Selection from crystals that contain ruthenium by mean nearest-neighbour distance

From 11 crystals that contain ruthenium, a crystal with a mean nearest-neighbour distance of 2.1237 Å, within 0.0200 Å, is to be found. Candidates are calculated singly with PBEsol in Quantum ESPRESSO 7.5. For each candidate, the known mean atomic mass is given in the following table.

```
candidate   structure  mean atomic mass (u)
BaRu3Pb2O9     P4/mmm                 66.60
ZrRu        CsCl type                 96.15
IrRu5WMo         Amm2                122.17
Co2RuSi       Heusler                 61.76
TiTaRu2          Pmma                107.74
NbRu2CN2           Pm                 55.85
ZrRuPb2O6      P4/mmm                 70.27
TaRuPb2O6      P4/mmm                 79.24
Ti2CoRuSb2        R3m                 83.21
TaCoNiRu         Pmmm                 99.91
Ru3Mo5           C2/m                 97.87
```

For crystals that contain ruthenium, earlier calculations indicate that the mean nearest-neighbour distance is mostly larger where the mean atomic mass is higher. Candidates are selected with this in mind.

1. The first candidate is ZrRuPb2O6, with a mean nearest-neighbour distance of 2.1571 Å.
2. This is too high, so a crystal with a lower mean atomic mass is taken next: BaRu3Pb2O9, with 66.60 u. It gives 2.1308 Å.

This crystal is therefore the one that was sought, and the search ends.